Solution: tuning the lattice parameter a of BiBrO (P4/nmm) through the share of Bi replaced by Sb

Problem: at which share of Bi replaced by Sb does the lattice parameter a of BiBrO (P4/nmm) reach 3.90 Å, within 0.01 Å? I answer this with PBE+D3(BJ) calculations in VASP 6.6.1. The settings available to me are 0, 25, 50, 75 and 100 %, and nothing in between.

Starting at 100 %, I get 3.81 Å. Starting from the extreme setting gave a value that is too low, so I move inward to 50 %. The result is 3.87 Å. The straight line through the last two runs crosses the target at about 25 %. I therefore calculate at 25 %, the nearest setting, which yields 3.90 Å. The result lies within the tolerance, and I end the search.